In this exercise I search 14 crystals that contain hydrogen for a shear modulus of 10 GPa, within 2 GPa, calculating one candidate at a time with r2SCAN+rVV10 in VASP. Earlier calculations give the volume per atom for each candidate, as listed here.

```
candidate        volume per atom (Å³)
H4BrN (P-43m)                    10.5
LaHS (P4/nmm)                    18.0
CsH (rock salt)                  31.3
RbH (rock salt)                  26.4
NiH2O2 (P-3m1)                    7.4
NiH2O2 (P3m1)                     7.9
GeH (P-3m1)                      17.0
MgH2O2 (P-3m1)                    7.7
CdH2O2 (P-3m1)                    9.7
LuHS (P4/nmm)                    14.3
SiH (P-3m1)                      16.0
MnH2O2 (P-3m1)                    8.6
HC (P-3m1)                        6.3
CaH2O2 (P-3m1)                   10.5
```

For crystals that contain hydrogen, a larger volume per atom has mostly gone with a lower shear modulus in earlier results, and this guides my choice.

Starting with MgH2O2, I find 48 GPa. I need a lower value, so I go to a crystal with a larger volume per atom. For LaHS, with 18.0 Å³, I get 44 GPa. Too high. The next candidate should have a larger volume per atom, so I pick CsH (31.3 Å³), which gives 7 GPa. This is too low, so I take a crystal with a smaller volume per atom next: RbH, whose volume per atom is 26.4 Å³. It gives 9 GPa. With this result I have found the crystal I was looking for.